# Which of the crystals of space group I-4 has the wanted elastic constant C13

Among 11 crystals of space group I-4, we look for an elastic constant C13 of 130.44 GPa with a tolerance of 4.00 GPa. The elastic constant C13 of each candidate is calculated with PET-OMat-S in UPET, one at a time. Earlier calculations give the mean nearest-neighbour distance of each candidate, as listed below.

| candidate | mean nearest-neighbour distance (Å) |
|---|---|
| ScAl2GaN4 | 1.9436 |
| BaCaWMoO8 | 1.9420 |
| Al4SeC2S | 2.0923 |
| CdCuAgSnSe4 | 2.5173 |
| HfMo2SiO8 | 1.8940 |
| ZnAg2GeTe4 | 2.7005 |
| BeAg2SnSe4 | 2.4050 |
| SrCdSn2P4 | 2.6044 |
| TlFeAg2S4 | 2.3734 |
| VCu4O4 | 1.9137 |
| MgCu2GeTe4 | 2.6258 |

For crystals of space group I-4, earlier results give a useful rule: when the mean nearest-neighbour distance is larger, the elastic constant C13 is mostly lower. The choice below follows this rule. Candidate 1 is CdCuAgSnSe4, with a calculated elastic constant C13 of 41.70 GPa. The value is short of the target, so a crystal with a smaller mean nearest-neighbour distance comes next. For HfMo2SiO8, with 1.8940 Å, the result is 130.64 GPa. This result is within the tolerance, so this is the crystal being sought.